Which of 11 crystals that contain zinc has an effective electron mass of 0.26 mₑ, within 0.02 mₑ? We calculate the effective electron mass with PBE in Quantum ESPRESSO, one candidate at a time.

Each candidate already has a calculated minimum direct gap. The values are these:

```
candidate           minimum direct gap (eV)
Zn2TeSe (P-4m2)                        0.85
Ba2ZnHgO4 (P2)                         1.74
Zn2Cd2Te3Se (R3m)                      0.44
ZnCd4S5 (Imm2)                         1.11
MgZn4O5 (I-4m2)                        1.05
Rb2BaZnF6 (P4/mmm)                     4.07
ZnGeN2 (R-3m)                          0.95
Zn5Te3Se2 (R3m)                        0.50
LiZnAsO4 (I-4)                         3.44
ZnBeCdTe3 (P3m1)                       1.07
ZnBe3Te2S2 (R3m)                       1.65
```

For crystals that contain zinc, earlier results link a larger minimum direct gap to a larger effective electron mass in most cases. The search uses this to pick candidates.

The first candidate is ZnBeCdTe3, with an effective electron mass of 0.11 mₑ. The value is too low. Next comes Ba2ZnHgO4, with a larger minimum direct gap of 1.74 eV, and it gives 0.76 mₑ. A straight line through the last two results puts the target at a minimum direct gap of about 1.22 eV. Of the remaining candidates, ZnCd4S5 comes closest (1.11 eV) and gives 0.12 mₑ. The result stays under the target. The next candidate, ZnBe3Te2S2, has a larger minimum direct gap (1.65 eV) and gives 0.26 mₑ. That is within the tolerance, so this crystal is the one sought. The search stops here.